The target is an effective electron mass of 0.113 mₑ, with a tolerance of 0.010 mₑ, and the candidates are 12 crystals that contain aluminium. Their effective electron mass is calculated one by one with PBEsol in the unnamed plane-wave code.

Earlier calculations provide the band gap of each candidate, and the table below summarises them.

| candidate | band gap (eV) |
|---|---|
| AlGaIn3N5 (Cm) | 0.403 |
| Al3Ga2In3As2P6 (P1) | 1.061 |
| Al3InO6 (R3) | 3.655 |
| Al2Cu2SeS3 (C2) | 1.490 |
| ScAl2InN4 (I-4) | 2.547 |
| AlInS3 (R32) | 1.487 |
| ScAlGa2O6 (R3) | 3.958 |
| ScAlIn2N4 (Cm) | 1.294 |
| Al5GaN6 (P31m) | 3.696 |
| AlIn3P4 (P-43m) | 1.194 |
| Sc3AlGaN5 (Cm) | 0.592 |
| Al2GaInSb4 (Pmm2) | 0.448 |

Among crystals that contain aluminium, earlier results show that those with a larger band gap mostly also have a larger effective electron mass. This trend guided the choice of candidates.

Starting with Al2Cu2SeS3, the calculated effective electron mass is 0.195 mₑ. With the result too high, Al2GaInSb4 is chosen next for its smaller band gap of 0.448 eV. It gives 0.121 mₑ. This crystal therefore meets the target of 0.113 mₑ, and no further candidates need to be examined.